Here we search for one setting. What biaxial strain in its plane brings the band gap of TlI (single layer) to 3.37 eV? We accept any result within 0.01 eV. The runs use GPAW with HSE06@PBE. Keep in mind where the structures come from. They were relaxed earlier with PBE. Runs are possible at 0, +0.5, +1 and +2 %, and at no other setting.

Run one, at 0 %, gives 3.31 eV.

We started at the extreme setting. The value was too low. So we can only move in one direction, and +0.5 % comes next. It gives 3.35 eV.

The last step went the right way, but not far enough. So we go further, to +2 %. It gives 3.44 eV.

Draw a straight line through the last two runs. It reaches the target at about +0.83 %. The nearest available setting is +1 %. It gives 3.38 eV.

That meets the tolerance. No further runs are needed.